For Al8Sb4AsP3 (R3m), which strain along [11-20] under uniaxial stress gives a minimum direct gap of 0.813 eV? A result within 0.010 eV counts. We find out with HSE06@PBE in GPAW. The structures used here come from an earlier relaxation with PBEsol. Pick from 0, +1, +2 and +3 %. Those are the only settings we can run.

At 0 %, the first run gives 1.028 eV.

The first run sat at one end of the settings, and the value was too high. There is nowhere to go but the other way. So the next run uses +2 %, which gives 0.889 eV.

From the last two runs, a linear estimate puts the target at about +3.1 %. We take +3 %, the closest available. It gives 0.811 eV.

This is close enough to the target of 0.813 eV, and we stop after three runs.